**Tuning the volume per atom of LuBO3 (R-3c) by biaxial strain in the (0001) plane**

We seek the biaxial strain in the (0001) plane that brings the volume per atom of LuBO3 (R-3c) to 11.26 Å³, within 0.02 Å³, using r2SCAN calculations in VASP. Restriction: the setting is limited to -2, -1, 0, +1 and +2 %.

Run 1 (+1 %): 11.43 Å³. It is known that stretching a crystal usually gives it more volume. With the value too high, the search moves to 0 %, which gives 11.34 Å³. A straight line through the last two runs reaches the target at about -0.9 %. The nearest available setting is -1 %, which gives 11.25 Å³. The result lies within the tolerance around the target 11.26 Å³. The search stops after three runs.